Finding the pressure that gives HfSnSe3S (P3m1) the wanted volume per atom

We want the pressure at which HfSnSe3S (P3m1) has a volume per atom of 21.9 Å³, to within 0.1 Å³. To find it we run PBE+D3(BJ) in VASP 6.6.1 at several settings. Runs are possible only at 0, 1.5, 3 and 4.5 GPa.

The first run, at 0 GPa, gives 24.1 Å³. Our last value was too high, and since pressure lowers the volume per atom, we know where to look next. The run at 3 GPa gives 22.5 Å³. Drawing a straight line through the last two points puts the target near 4.1 GPa. So we go to 4.5 GPa, which gives 21.9 Å³. This is close enough to the target of 21.9 Å³, and the search stops after three runs.